Among 8 crystals of space group C2, which one comes to a band gap of 1.22 eV, within 0.09 eV? To find out, HSE06@PBE calculations are run in GPAW 26.7.0, one crystal at a time. The crystal structures were relaxed beforehand with r2SCAN+D3(BJ), a different method from the one used for these values. We already have the mean atomic mass for all candidates, as listed here.

```
candidate,mean atomic mass (u)
NbI2O,90.68
ZnGeCl6,43.84
AgSbP2Se6,76.54
B2AsN,27.64
AuSbP2Se6,85.45
Pt2SnSe4S2,98.76
TeSeO6,37.82
Si3GeC2O4,24.49
```

For crystals of space group C2, earlier results suggest that mean atomic mass and band gap move in opposite directions: a higher mean atomic mass usually means a smaller band gap. This is how the candidates are chosen.

1. For ZnGeCl6, the first candidate, the result is 3.84 eV.
2. That is above the target, so the next candidate has a higher mean atomic mass: NbI2O, at 90.68 u. It gives 1.64 eV.
3. Above the target. Next is Pt2SnSe4S2, with a mean atomic mass of 98.76 u, which is higher. The calculation gives 1.26 eV.

The result is within the tolerance. This is the crystal we were searching for.